## The biaxial strain in the (100) plane that gives TaFePb2O6 (P4/mmm) a chosen strain normal to the plane

At which biaxial strain in the (100) plane does the strain normal to the plane of TaFePb2O6 (P4/mmm) reach -1.3 %? A deviation of 0.1 % is allowed. The runs use MACE-MPA-0 in MACE. The settings at which a calculation may be performed are restricted to -2, -1, +1 and +2 %.

The search begins at -1 %. There the value is 0.7 %. So far the result was too high. It is known that a crystal that is stretched in a plane usually gets thinner across it. That pointed to +2 % as the next setting. The run gave -1.3 %. This result is within the tolerance. In total the search used two runs.